Matching a required minimum direct gap within a set of crystals of space group C2/m

Calculations with r2SCAN in GPAW 26.7.0 were run on one candidate at a time to find which of 11 crystals of space group C2/m had a minimum direct gap of 5.492 eV, within 0.200 eV. The following values of volume per atom, one per candidate, came from earlier calculations.

```
candidate	volume per atom (Å³)
SiGe3O8	8.96
Hf2SiGeO8	10.58
NaPSe2	26.66
AgPSe2	23.59
HfTiSn2S8	22.73
Li2CO3	8.89
MgZn2SnO4	11.76
ZrTiSn2S8	22.88
Na2CO3	11.28
HfPtSn2Se8	26.02
HfZnTl2S4	23.10
```

The choice was guided by earlier results for crystals of space group C2/m: in most of them, a larger volume per atom came with a smaller minimum direct gap. Starting with NaPSe2, the result was 0.893 eV. To bring the value up toward the target, Li2CO3 was taken next for its smaller volume per atom of 8.89 Å³. The result was 5.499 eV. This crystal was within the tolerance of the target, and the search ended after two runs.